Which strain along [1-100] under uniaxial stress gives Hf3Ta2WN6 (P-6) a volume per atom of 11.737 Å³, within 0.005 Å³? Calculations with MACE-MPA-0, carried out in MACE, settle this. Runs can be carried out at 0, +1.2, +2.4 and +3.6 %, and at no other setting.

The search begins at 0 %, which yields 11.670 Å³. The value so far is too low. It is known that stretching a crystal usually gives it more volume. The next run therefore uses +2.4 %, which gives 11.736 Å³. This meets the target of 11.737 Å³ within the tolerance. Two runs were needed in total.